The task is to find, among 8 crystals of space group Cmcm, a crystal whose density is 6.67 g/cm³, allowing a deviation of 0.07 g/cm³. We calculate the candidates one after another with PET-OMat-S+D3(BJ) in UPET 0.3.1.

To guide the search we use the mean atomic mass, which is known for each candidate and shown in the following table.

```
candidate,mean atomic mass (u)
SrBiBrO2,81.70
ZrTe5,121.54
SrBiClO2,72.81
MnSO4,25.17
SrBiIO2,91.10
Ag2S,82.60
PbBiClO2,96.73
LiTaO3,47.18
```

Earlier results for crystals of space group Cmcm show that those with a higher mean atomic mass mostly have a higher density. We use this trend to guide our choice.

1. A first calculation is made for SrBiBrO2. The result is 6.46 g/cm³.
2. This is too low, so we next choose a crystal with a higher mean atomic mass: SrBiIO2, whose mean atomic mass is 91.10 u. It gives 6.65 g/cm³.

This is the crystal we were looking for, and the search ends here after two runs.